Goal: among 10 crystals that contain sulfur, find one with a shear modulus of 25 GPa, within 1 GPa. Shear modulus is calculated one candidate at a time with PBEsol in VASP.

For each candidate, volume per atom is already known from earlier calculations:

```
candidate,structure,volume per atom (Å³)
Mg3ZnS4,Pm-3m,16.98
LiGaS2,P3m1,19.66
ZnCd4Se2S3,Imm2,24.81
BaLi2S2,P-3m1,21.96
Mg2Cd2TeS3,R3m,25.77
Li8S3O,Pm-3m,13.27
Zn5SeS4,R3m,19.85
GaCuS2,P4/mmm,15.29
Mg2Zn3Se2S3,R3m,21.80
CdHg4S5,Imm2,25.38
```

Among crystals that contain sulfur, earlier results link a larger volume per atom to a lower shear modulus in most cases. The search uses this to pick the next candidate. Mg3ZnS4 is run first and gives 54 GPa. Result too high. Next candidate CdHg4S5, volume per atom 25.38 Å³, larger than before. Result 16 GPa. Linear estimate: volume per atom near 23.39 Å³. ZnCd4Se2S3, at 24.81 Å³, is nearest among those left and gives 19 GPa. This lies below the target. A crystal with a smaller volume per atom is tried next: BaLi2S2, at 21.96 Å³. The result is 27 GPa. Search closed without a match. From the results so far and the selection rule, the wanted crystal should have a volume per atom between 21.96 Å³ and 24.81 Å³, but none of the untried candidates falls in that range. Closest result: 27 GPa for BaLi2S2.